**Effective hole mass across crystals of three elements and choice of a crystal with the wanted value**

Calculations with PBE (GPAW 26.7.0) were run on one candidate after the other to find which of 15 crystals of three elements has an effective hole mass of 1.099 mₑ, with a tolerance of 0.050 mₑ. Earlier calculations provide the band gap of each candidate, as given in the table below.

| candidate | band gap (eV) |
|---|---|
| CdGeP2 (I-42d) | 0.62 |
| MgHgS2 (R3m) | 0.80 |
| CaPbO2 (P-6m2) | 1.45 |
| SiSn3C4 (P-43m) | 1.61 |
| ScInO3 (P2/m) | 1.43 |
| HfSi5C6 (R3) | 1.35 |
| GaBP2 (P3m1) | 0.32 |
| Sc2SeO2 (I4/mmm) | 1.16 |
| Zn5Hg3S8 (P3m1) | 0.53 |
| Si3GeC2 (C222_1) | 0.33 |
| KSn3P3 (Pnma) | 1.07 |
| K3SO2 (P3) | 1.73 |
| KLiS2 (P3m1) | 1.18 |
| Cs2TeSe2 (Cmc2_1) | 0.81 |
| Al5InP6 (P3m1) | 1.41 |

In earlier results for crystals of three elements, a larger band gap usually came with a larger effective hole mass. Candidates were selected with this in mind.

To begin, Si3GeC2 is taken, giving an effective hole mass of 0.370 mₑ.

Below target. Next is MgHgS2, chosen for its larger band gap (0.80 eV), with the result 0.306 mₑ.

With MgHgS2, the result departs from the target instead of approaching it, so the band gap cannot be the only factor. Since the value falls short, a candidate with a larger band gap comes next. That is HfSi5C6 (1.35 eV), which gives 1.123 mₑ.

Hence this crystal is the one being looked for, and no further candidates need to be examined.